The aim is a density of 6.66 g/cm³ (tolerance 0.02 g/cm³) for GaIn3N4 (Cm), to be reached by varying the biaxial strain in the (100) plane. Calculations use PBEsol in VASP. Runs can be carried out only at -2.4, -1.2, 0, +1.2 and +2.4 %, with no intermediate settings.

We start at 0 % and obtain 6.78 g/cm³. +1.2 % is chosen next because the value is too high and stretching a crystal usually lowers its density. This run gives 6.67 g/cm³. This value falls inside the tolerance, which concludes the search.